Which of 13 crystals that contain tungsten has a volume per atom of 11.72 Å³, within 0.20 Å³? We calculate the volume per atom for one candidate at a time. Each run uses PBE in VASP 6.6.1. Each candidate comes with a known mean atomic mass. Here are the values.

```
candidate          mean atomic mass (u)
NbVWO6 (Cm)                          47
ZrWS2 (Pmm2)                         85
HfVWC2 (R3m)                         87
VW2Si4Ge2 (Fmmm)                     75
Li4Hf2WMoO12 (C2)                    43
TaCoW (P3m1)                        141
ZrNbWN3 (I4mm)                       68
Nb2RuWO8 (P-1)                       50
Mn3Co4WP4 (Pm)                       59
CoRu2W (P4/mmm)                     111
NbWSi3Ge (Cm)                        72
AlAgPt2W12 (P2/m)                   171
NbW2Mo2 (C2/m)                      130
```

The choice is guided by earlier results for crystals that contain tungsten. In those, the mean atomic mass and the volume per atom mostly increase together. A higher mean atomic mass therefore points to a larger volume per atom.

The first calculation is for Nb2RuWO8. It gives 10.55 Å³. This is too low. So we pick a crystal with a higher mean atomic mass: VW2Si4Ge2, with 75 u. It gives 14.03 Å³. Draw a straight line through the last two points. It meets the target at a mean atomic mass of about 58 u. We take Mn3Co4WP4, with 59 u, which gives 11.57 Å³. This crystal meets the tolerance. The search ends after three runs.